Calculations with PBEsol in VASP were used to find the share of Cl replaced by Br at which Cs2SnCl6 (Fm-3m) has a refractive index of 1.81, within 0.01. Only 0, 16.7, 50 and 83.3 % are available as settings for these runs.

A first run was made at 0 % and gave 1.73. Since the first run already used an extreme setting and its value came out too low, the search could only continue in one direction. The next run was made at 50 %, which gave 1.81. This agrees with the target of 1.81 within the tolerance. In total, two runs were made.